Biaxial strain in the (010) plane and the in-plane stress of WMo3Te8 (Pmm2)

We seek the biaxial strain in the (010) plane at which WMo3Te8 (Pmm2) has an in-plane stress of 1.37 GPa, within 0.30 GPa. The answer comes from rev-vdW-DF2 calculations in Quantum ESPRESSO 7.5. Only the settings -2, -1, +1 and +2 % are available for runs.

First, a run at -1 %. It gives -1.50 GPa. A value that is too low calls for a change of setting. Since more stretching needs more tensile stress, the change went toward +1 %. This gave 1.49 GPa.

This is close enough to the target of 1.37 GPa. The search stops here. Interpolation between the runs puts an exact value of 1.37 GPa near +0.92 %.